Which share of Ca replaced by Sr gives CaGaGeH (P3m1) a mean nearest-neighbour distance of 2.1166 Å, within 0.0020 Å? Each run is a revPBE+D3(BJ) calculation in VASP. Only the settings 0, 33.3, 66.7 and 100 % are open for runs.

Run 1 at 33.3 % yields 2.0905 Å. Below target. To find the direction, a second run at 0 %: 2.0778 Å. The step went the wrong way, so the next run is at 66.7 %. Result: 2.1025 Å. Still short of the target. Going further, to 100 %, gives 2.1163 Å. This meets the target within the tolerance, and no further runs are needed.